At which pressure does the lattice parameter a of Hf2SnO6 (P-3m1) come to 3.5225 Å, to within 0.0020 Å? This question is addressed through PET-MAD-S 1.6+D3(BJ) calculations carried out in UPET. It should be noted that results can be obtained only at 0, 2.5, 5, 7.5 and 10 GPa.

The initial run was made at 0 GPa and produced 3.5455 Å. Because pressure usually shortens the lattice parameters, a value that is too high indicates which side of the range to pursue. The run at 2.5 GPa was chosen on that basis and yields 3.5357 Å. A straight line through the last two runs reaches the target at about 5.9 GPa. The nearest available setting is 5 GPa, which gave 3.5261 Å.

The direction of the last step was correct, but its size was not sufficient. Proceeding further to 10 GPa gave 3.5078 Å. Since the target falls between the values obtained at 5 GPa and 10 GPa, an intermediate setting, 7.5 GPa, was chosen next. The result was 3.5168 Å. No setting meets the tolerance. The neighbouring settings 5 GPa and 7.5 GPa give results on either side of the target of 3.5225 Å, but neither lies close enough to it. The closer of the two is 5 GPa, at 3.5261 Å. Linear interpolation between the two results places the target at approximately 6.0 GPa.